# Selecting from crystals that contain scandium by maximum zone-centre phonon frequency without LO shift

Using SevenNet-l3i5 in SevenNet, we calculate the maximum zone-centre phonon frequency without LO shift of 11 crystals that contain scandium one at a time until we find one that reaches 554.52 cm⁻¹ within 20.00 cm⁻¹. Earlier calculations provide the bulk modulus for each of the candidates, and we collect these values in the table that follows.

```
candidate     structure  bulk modulus (GPa)
ScInCdO4            R3m              131.56
YSc3AlInAs6        Pmm2               75.13
Sc2CdO4             I-4               67.55
LuScAl2O6        P2_1/c              145.21
Sc3Tl        Cu3Au type               70.41
YSc2Ga2N5         I-4m2              147.80
Y2ScAl2N5           R3m              141.30
Sc2Zr2O7          Fd-3m              158.77
ScNbSiGe         Pmc2_1              143.84
Ba2ScTaO6        P4/mmm              140.67
Sc5Al2As7          C2/m               82.46
```

Within crystals that contain scandium, earlier results show that a higher maximum zone-centre phonon frequency without LO shift is mostly found together with a higher bulk modulus, and we let this guide the choice.

Our first choice is Sc3Tl, for which we obtain 200.03 cm⁻¹.

To raise the result, a candidate with a higher bulk modulus is selected: ScInCdO4 (131.56 GPa), giving 560.36 cm⁻¹.

Since this is within the tolerance of the target, this crystal is the one we were looking for.